# ZrTiPb2O6 (I4mm): finding the biaxial strain in the (001) plane that gives the wanted volume per atom

The task is to find the biaxial strain in the (001) plane that brings the volume per atom of ZrTiPb2O6 (I4mm) to 13.595 Å³, within 0.002 Å³. Calculations with r2SCAN in GPAW answer it. At present the workflow accepts just the settings -2.4, -1.6, -0.8 and 0 %.

The first result is 13.588 Å³, at 0 %. Because the first run starts at the end of the available range and falls short of the target, the search continues only on the remaining side. Setting -1.6 % follows and yields 13.687 Å³.

Since the target falls between the values at -1.6 % and 0 %, the next run is at -0.8 %. It yields 13.600 Å³. The results for the neighbouring settings -0.8 % and 0 % straddle 13.595 Å³, and neither is close enough. The search settles on -0.8 %, the closer of the two, with 13.600 Å³. A linear fit between them reaches the target at about -0.47 %.